Among 10 crystals that contain magnesium, we look for a maximum zone-centre phonon frequency without LO shift of 269.2 cm⁻¹, with a tolerance of 20.0 cm⁻¹. The maximum zone-centre phonon frequency without LO shift is calculated with MACE-MPA-0 in MACE, one crystal after another. The mean atomic mass is already known for every candidate and is listed below.

```
candidate     structure  mean atomic mass (u)
BaMgIrO4           I4mm                    60
MgAlGa3CdS8         R3m                    45
MgCu2GeSe2S2         C2                    56
Mg2HgS3            P3m1                    58
Mg4PbTe4Se          R3m                    89
RbMgBO3        P6_3/mmc                    28
Mg3Cu2O5           Immm                    28
Mg3Hf2O7         Cmc2_1                    45
Ca2Mg4Bi3As          Cm                    88
MgZnO2              R3m                    30
```

Among crystals that contain magnesium, a higher mean atomic mass has in earlier results mostly gone with a lower maximum zone-centre phonon frequency without LO shift, and we use this to pick the next candidate. The search begins with MgZnO2. Its calculated maximum zone-centre phonon frequency without LO shift is 515.7 cm⁻¹. We need a lower value, so we choose MgCu2GeSe2S2 with its higher mean atomic mass of 56 u. It gives 316.6 cm⁻¹. Linear estimation from the last two results points to a mean atomic mass of about 62 u. Next is BaMgIrO4, closest at 60 u, giving 644.0 cm⁻¹. This goes against the rule of thumb, since BaMgIrO4 moved away from the target. The mean atomic mass is clearly not the only factor, and the search goes on. We need a lower value, so we choose Mg4PbTe4Se with its higher mean atomic mass of 89 u. It gives 262.5 cm⁻¹. The search ends here, since this crystal is the one sought.